On the biaxial strain in the (110) plane required for a given mean nearest-neighbour distance in TiC (rock salt)

The aim is to find the biaxial strain in the (110) plane at which TiC (rock salt) has a mean nearest-neighbour distance of 2.1609 Å, to within 0.0010 Å. Calculations were carried out with rVV10 in VASP. Calculations are available only at -0.8, 0, +0.8 and +1.6 %.

At +0.8 %, the initial calculation yields 2.1824 Å. The result up to this point is too high. Given that stretching a crystal usually moves its atoms apart, the setting 0 % is taken next, and it gives 2.1784 Å. Moving in the same direction, the search continues at -0.8 %, as the previous step fell short. The result is 2.1610 Å. The tolerance is satisfied with this run, which concludes the search after three runs.